Of 8 crystals of space group P-6m2 that contain carbon, I want the one whose formation energy is -0.2454 eV/atom, within 0.0300 eV/atom. Calculations with PBE in SIESTA 5.4.2 are done for one candidate at a time.

The volume per atom of each candidate is known from earlier calculations and is listed below.

```
candidate  volume per atom (Å³)
Na6SeC                   23.370
NbMo2CN2                 10.510
W2MoC3                   10.531
TaNb2C3                  11.662
Li6CS                    12.651
TaNb2CN2                 11.181
Li6TeC                   15.859
TiW2CN2                  10.244
```

Earlier results for crystals of space group P-6m2 that contain carbon show that those with a larger volume per atom mostly have a higher formation energy. This guides the choice of the next candidate.

I start with TaNb2CN2, which gives -1.0193 eV/atom. Too low, so I pick Na6SeC, whose volume per atom is larger at 23.370 Å³. Its result is 0.0834 eV/atom. Above target. The next choice is Li6TeC, with a smaller volume per atom of 15.859 Å³, giving -0.1284 eV/atom. A straight line through the last two results puts the target at a volume per atom of about 11.710 Å³. Of those left, TaNb2C3 comes nearest (11.662 Å³). It gives -0.2306 eV/atom. So this is the crystal that fits the target of -0.2454 eV/atom. The search ends after four runs.